The question considered is which biaxial strain in the (001) plane brings the volume per atom of AlGa3In4N8 (P-4) to 13.413 Å³, with a tolerance of 0.010 Å³. It is answered by PBEsol calculations in VASP. Calculations are available only at the following settings: 0, +1, +2 and +3 %.

The search begins at 0 %, where the result is 13.159 Å³.

As stretching a crystal usually gives it more volume, and the value obtained so far was too low, the search continued with +1 %. The result was 13.254 Å³.

From the last two points, a linear estimate puts the target at roughly +2.7 %. The nearest setting is +3 %, where the result is 13.410 Å³.

The result is close enough to 13.413 Å³, so no further runs are needed. The search took three runs.

The runs described above are listed in the table below in the order in which they were carried out.

\begin{tabular}{lr}
\hline
strain (\%) & volume per atom (Å³) \\
\hline
0 & 13.159 \\
1 & 13.254 \\
3 & 13.410 \\
\hline
\end{tabular}